### Finding the biaxial strain in the (100) plane that gives TaMoS4 (Cm) a chosen in-plane stress

For TaMoS4 (Cm), we searched for the biaxial strain in the (100) plane at which the in-plane stress equals 3.9 GPa to within 0.4 GPa, using LDA as implemented in SIESTA. Only the settings -1.5, -0.75, +0.75 and +1.5 % are accessible in these calculations.

At -0.75 %, the first calculation yields -2.2 GPa. Our value is too low. We know that more stretching needs more tensile stress, so the next setting to try is +0.75 %, and it yields 2.1 GPa.

Fitting a straight line to the last two points gives an estimate of about +1.38 %. The next run is at the nearest available setting, +1.5 %, and gives 4.0 GPa. That result lies within the tolerance, so the search stops after three runs.